We need the biaxial strain in the (001) plane that brings the in-plane stress of CoPd2RuSi8 (P4mm) to 1.527 GPa, within 0.300 GPa. Runs are made with PBEsol in VASP. Results can be obtained only for -3, -1.5, +1.5 and +3 %.

At -3 %, the first calculation gives -3.444 GPa. Current result: too low. From physics, more stretching needs more tensile stress. So the search moves to +1.5 %. Result: 1.529 GPa. The target was 1.527 GPa. This result is within the tolerance, so the search stops.